For In3Ni2 (P-3m1), a transverse strain of −0.44 % is wanted, with a tolerance of 0.05 %. The strain along [11-20] under uniaxial stress is changed from run to run, and the transverse strain is calculated each time with r2SCAN+rVV10 in the unnamed code. It should be kept in mind that runs are possible at -1.6, -0.8, +0.8 and +1.6 % and at no other settings.

The search is started at −1.6 %, where 0.50 % is obtained.

A value that is too high has been obtained. As a crystal that is stretched in one direction usually shrinks across it, the next run is made at −0.8 %. This run yields 0.25 %.

If a straight line is drawn through the last two results, the target is reached at about +1.41 %. The run is made at the nearest available setting, +1.6 %, and gives −0.46 %.

The result is close enough to the target, −0.44 %, and no further runs are needed. In total, three runs were made.